**Determination of the biaxial strain in the (001) plane that gives GeSn (I-4m2) the required density**

Calculations with PBEsol in VASP are carried out at several settings of biaxial strain in the (001) plane in order to determine where the density of GeSn (I-4m2) reaches 5.506 g/cm³, within 0.006 g/cm³. Runs can be carried out at 0, +0.8, +1.6 and +2.4 % only.

The first run, at 0 %, gives 5.554 g/cm³. The present value is too high. As stretching a crystal usually lowers its density, the appropriate next setting is +1.6 %. The calculation at this setting gives 5.466 g/cm³. A straight line through the last two runs reaches the target at about +0.87 %. The nearest available setting is +0.8 %, which gives 5.509 g/cm³. The deviation from 5.506 g/cm³ is within the tolerance. The search is therefore complete after three runs.